**Films with (010) faces: selection by ionisation energy**

Among 10 films with (010) faces, one is sought whose ionisation energy equals 7.9 eV within 0.1 eV. Each candidate is calculated in turn with HSE06@PBE in GPAW. The atomic positions and cell shapes were optimized in advance with another method, PBEsol.

From earlier calculations, the band gap is known for every candidate. The values are shown below.

```json
[
  {"candidate": "Al5InAs3P3(010)", "crystal structure": "Cm", "film": "12.0 Å", "band gap (eV)": 1.71},
  {"candidate": "BiSI(010)", "crystal structure": "Pnma", "film": "4.2 Å", "band gap (eV)": 3.03},
  {"candidate": "PbCl2(010)", "crystal structure": "Pnma", "film": "6.7 Å", "band gap (eV)": 3.62},
  {"candidate": "Y2Si2O7(010)", "crystal structure": "P2_1/c", "film": "16.2 Å", "band gap (eV)": 5.97},
  {"candidate": "Si2Ge2Cl(010)", "crystal structure": "–", "film": "13 Å, H-capped, Cl at the surface", "band gap (eV)": 0.91},
  {"candidate": "SnPb2TeSe2(010)", "crystal structure": "Imm2", "film": "9.3 Å", "band gap (eV)": 0.73},
  {"candidate": "Li3Al2GaO6(010)", "crystal structure": "C2/m", "film": "8.5 Å", "band gap (eV)": 5.06},
  {"candidate": "AlGa3SbAs3(010)", "crystal structure": "Cm", "film": "8.2 Å", "band gap (eV)": 1.47},
  {"candidate": "AlGaIn2P4(010)", "crystal structure": "Cm", "film": "8.0 Å", "band gap (eV)": 2.40},
  {"candidate": "BaSeS(010)", "crystal structure": "Cc", "film": "7.2 Å", "band gap (eV)": 2.05}
]
```

For films with (010) faces, earlier results show a general trend: where the band gap is larger, the ionisation energy is mostly higher. This trend guides the choice.

1. Starting with SnPb2TeSe2(010), the search obtains an ionisation energy of 4.4 eV.
2. Since the result is below the target, a crystal with a larger band gap is chosen next. This is Y2Si2O7(010), whose band gap is 5.97 eV, and its result is 7.9 eV.

That result is within the tolerance, so this is the crystal that was sought.